### Search for the strain along [100] under uniaxial stress that gives Si5Ge3 (Cm) the wanted minimum direct gap

At which strain along [100] under uniaxial stress does the minimum direct gap of Si5Ge3 (Cm) reach 0.90 eV, within 0.01 eV? This was determined with PBE calculations in CP2K 2026.2. The geometries used here come from an earlier relaxation with PBEsol. At 0, +1, +2 and +3 %, and at no other setting, runs could be performed.

Starting at 0 %, the calculation yields 0.97 eV.

At the outermost setting the value already exceeded the target, which leaves settings on one side only. Of these, +2 % is run next, with a result of 0.86 eV.

The linear estimate based on the last two runs is about +1.3 %. Running at the nearest available setting, +1 %, yields 0.89 eV.

Since this is within the tolerance, no further runs are needed, and the search is complete after three runs.